Question: at which share of Se replaced by S does the heat capacity at 300 K of ZnSe (zinc blende) reach 23.2 J/(K·mol of atoms), within 0.1 J/(K·mol of atoms)? Calculations with PBEsol in VASP are used to answer it. Runs are possible only at the following settings: 0, 25, 50, 75 and 100 %.

The first run, at 25 %, gives 23.5 J/(K·mol of atoms).
Above target. To find the direction, the next run is made at 0 %, which gives 23.8 J/(K·mol of atoms).
A straight line through the last two runs reaches the target at about 50 %. The nearest available setting is 50 %, which gives 23.2 J/(K·mol of atoms).
This is within the tolerance of the target, and the search stops after three runs.

The table below lists all runs described above in the order in which they were carried out.

| share replaced (%) | isobaric heat capacity at 300 K (J/(K·mol of atoms)) |
|---|---|
| 25 | 23.5 |
| 0 | 23.8 |
| 50 | 23.2 |